This section finds the share of In replaced by Ga that gives InSe (C2/m) a lattice parameter c of 6.2819 Å, within 0.0400 Å. All runs used PBE+D3(BJ) as implemented in VASP. Only 0, 25, 50, 75 and 100 % are available as settings for the runs.

The first run, at 75 %, gives 5.7502 Å. Too low. The next run, at 25 %, shows which way to go: it gives 6.1266 Å.

The linear estimate is 4 %. The nearest setting we can use is 0 %. It gives 6.2949 Å. The search stops here, since the result matches 6.2819 Å within the tolerance.